For Y4ZrHfO10 (Amm2), the lattice parameter a depends on share of Y replaced by Sc. The aim is a value of 10.722 Å, within 0.020 Å. The calculations are done with PBE in VASP 6.6.1. The settings at which a calculation may be performed are restricted to 0, 25, 50, 75 and 100 %.

At 0 %, the first run yields 10.912 Å. The first run used a setting at one end of the range. Its result was too high. Only settings on one side remain. The next run uses 25 %. It gives 10.823 Å.

Draw a straight line through the last two results. It meets the target near 53 %. The closest setting is 50 %, which gives 10.710 Å. The target is 10.722 Å, and this is within the tolerance. We stop here.